The question is which of 11 films with (100) faces has an ionisation energy of 4.82 eV, within 0.10 eV. We calculate the ionisation energy one candidate at a time with PBEsol+D3(BJ) in SIESTA. We did not relax the structures in this step. That had already been done with PBEsol. The band gap for each candidate is already known from earlier calculations:

```
candidate          crystal structure                     film  band gap (eV)
Ga2O3(100)                      C2/m                    6.0 Å          2.171
Zn3Hg3Te2Se4(100)                  –  11 Å, Te at the surface          0.668
MgGeO3(100)                     Pnma                    7.7 Å          1.940
Al3GaInAs5(100)                 Imm2                    8.1 Å          0.925
NaAgO2(100)                     C2/m                    8.4 Å          0.502
KCuS2(100)                      Cmcm                   13.5 Å          0.196
AgAuTe(100)                     Cmcm                    8.8 Å          0.637
GaInP2(100)                   Pmn2_1                    8.0 Å          1.303
Ga2InSb2P(100)                 I-4m2                    4.3 Å          0.410
Ag2GeS3(100)                  Cmc2_1                   11.7 Å          1.161
SnO2(100)                       I4/m                   16.0 Å          0.767
```

Among films with (100) faces, those with a larger band gap mostly have a higher ionisation energy as well, judging by earlier results. That shapes which candidate we try.

The first candidate is Ag2GeS3(100), and its ionisation energy comes out at 5.63 eV. The result is above target, so a smaller band gap is called for. AgAuTe(100) has 0.637 eV and comes out at 4.79 eV. So this is the one, and the search ends here.